We search 16 crystals that contain silicon for an elastic constant C12 of 58.38 GPa within 1.00 GPa, calculating each candidate separately with Tersoff in LAMMPS 22 Jul 2025.

The following table lists the volume per atom for each candidate, taken from earlier calculations.

| candidate | volume per atom (Å³) |
|---|---|
| Si9Ge (I-4) | 20.3 |
| SiGe (R3) | 21.3 |
| SiGe (zinc blende) | 21.3 |
| Si3Ge7 (R3m) | 21.8 |
| Si5Ge9 (R3m) | 21.7 |
| Si11Ge3 (R3m) | 20.6 |
| Si9C (R3m) | 18.0 |
| Si9Ge5 (R3m) | 20.9 |
| SiGe (P6_3mc) | 21.3 |
| SiGe9 (I-4m2) | 22.3 |
| Si7Ge5 (P3m1) | 21.1 |
| SiGe (wurtzite) | 21.3 |
| SiC (I-4m2) | 10.7 |
| Si7Ge3 (R3m) | 20.8 |
| SiGe9 (R3m) | 22.3 |
| Si9Ge (R3m) | 20.3 |

The search draws on a trend from earlier results: crystals that contain silicon with a larger volume per atom mostly have a lower elastic constant C12.

We start with Si3Ge7, whose elastic constant C12 comes out as 44.44 GPa. Since the value is too low, we move to a smaller volume per atom and calculate Si9Ge (R3m) (20.3 Å³), which yields 60.71 GPa. The last two results, joined by a straight line, point to a volume per atom of about 20.5 Å³. Of the candidates left, Si11Ge3 lies closest with 20.6 Å³. It gives 57.75 GPa. This crystal reaches the target of 58.38 GPa within the tolerance, and the search stops.